Calculations with G0W0@LDA in ABINIT 10.8.3 are used to identify which of 12 crystals of three elements reaches a band gap of 6.003 eV, within 0.100 eV, by taking the candidates one at a time. It should be kept in mind that the geometries come from a prior relaxation with PBEsol.

The following table gives the known mean atomic mass of each candidate.

| candidate | structure | mean atomic mass (u) |
|---|---|---|
| CsSnBr3 | cubic perovskite | 98 |
| Cd2SeS | P-4m2 | 84 |
| Be2CdN2 | P-3m1 | 32 |
| BaZrO3 | cubic perovskite | 55 |
| HfSnO4 | P-4m2 | 60 |
| NaLiO | P4/nmm | 15 |
| CaTiO3 | P4mm | 27 |
| Al2InAs3 | P3m1 | 66 |
| Al3SbAs2 | P3m1 | 59 |
| CsAuO | Cmcm | 115 |
| HfSnO4 | Cmmm | 60 |
| Al2GaAs3 | P3m1 | 58 |

Earlier results for crystals of three elements show that those with a higher mean atomic mass mostly have a smaller band gap. This trend guides the choice of which candidate to try next.

For the first candidate, Al2GaAs3, the band gap is found to be 1.634 eV. Because the last value is too low, the next candidate should have a lower mean atomic mass. NaLiO, at 15 u, is chosen and yields 5.964 eV. Because this result meets the target of 6.003 eV within the tolerance, this crystal is the one the search was after.